# Mean nearest-neighbour distance of Ta3Pt5W2 (P4/mmm) as a function of biaxial strain in the (001) plane

We determine, with PBE in CP2K, the biaxial strain in the (001) plane at which Ta3Pt5W2 (P4/mmm) attains a mean nearest-neighbour distance of 2.746 Å to within 0.003 Å. Calculations are available only at -2.25, -1.5, -0.75 and 0 %.

At −0.75 %, the result is 2.767 Å. With the value too high, the next step follows from physics: stretching a crystal usually moves its atoms apart. Hence −2.25 %, giving 2.725 Å. The last two results, joined by a straight line, meet the target near −1.50 %. At −1.5 %, the closest available setting, the value is 2.746 Å. This meets the target of 2.746 Å within tolerance, ending the search after three runs.